Target for this search: a formation energy of -1.121 eV/atom, within 0.050 eV/atom, among 10 crystals of space group P1. Candidates are calculated in turn with r2SCAN in the unnamed code.

From earlier calculations, mean nearest-neighbour distance is already known for each candidate:

\begin{tabular}{lr}
\hline
candidate & mean nearest-neighbour distance (Å) \\
\hline
ScAlCu2SeS3 & 2.3108 \\
AlGaInP3 & 2.3904 \\
Al3Ga3As4P2 & 2.3992 \\
Zn4Cd8Te4SeS7 & 2.5052 \\
Al3Ga2In3As2P6 & 2.4118 \\
ZrW3O8 & 2.0267 \\
GaInAg2TeSe3 & 2.5334 \\
Li8Se3SO16 & 1.6922 \\
AlIn5SbAs3N2 & 2.2932 \\
SiGe3N4O2 & 1.7278 \\
\hline
\end{tabular}

In earlier results for crystals of space group P1, mean nearest-neighbour distance and formation energy mostly rise together: a larger mean nearest-neighbour distance goes with a higher formation energy. This guides the choice.

The search begins with Li8Se3SO16, which gives -1.682 eV/atom. Too low. Next is ZrW3O8, whose mean nearest-neighbour distance of 2.0267 Å is larger, with a result of -2.204 eV/atom. This moved away from the target. Clearly mean nearest-neighbour distance is not the only factor, as ZrW3O8 shows, and the search continues. Since the result is too low, GaInAg2TeSe3 is chosen next for its larger mean nearest-neighbour distance of 2.5334 Å, and it gives -0.485 eV/atom. From the last two results, a straight line points to a mean nearest-neighbour distance of about 2.3459 Å. Closest to that is ScAlCu2SeS3, with 2.3108 Å, which gives -1.118 eV/atom. Being within the tolerance, this crystal concludes the search.